The question here is at which strain along [1-100] under uniaxial stress the maximum zone-centre phonon frequency without LO shift of GaN (wurtzite) reaches 647 cm⁻¹, within 1 cm⁻¹. We answer it with optB88-vdW calculations in SIESTA. Keep in mind that runs are possible only at -2.4, -1.2, 0, +1.2 and +2.4 %, and at no other setting.

Starting at 0 %, we get 655 cm⁻¹.

The result is too high, and we need a second point to know which way to move. At −2.4 % we get 660 cm⁻¹.

That made things worse, which tells us to go the other way. At +1.2 % we get 651 cm⁻¹.

A straight line through the two most recent points crosses the target at about +2.8 %. Running at the nearest setting, +2.4 %, gives 647 cm⁻¹.

This result is close enough to the target of 647 cm⁻¹, which ends the search.